At what share of W replaced by Mo does the lattice parameter a of WS3 (P4/ncc) reach 5.8156 Å, within 0.0020 Å? Calculations with rev-vdW-DF2 in VASP answer this. Each run must use one of the listed settings. These are 0, 25, 50, 75 and 100 %.

Run one is at 0 %. It yields 5.8427 Å.

Because the first run sat at the end of the range and came out too high, only one side can be searched. 25 % is tried next. It yields 5.8332 Å.

Draw a straight line through the last two results. It hits the target at about 71 %. We run the nearest setting, 75 %, and get 5.8162 Å.

It meets the tolerance. In total the search took three runs.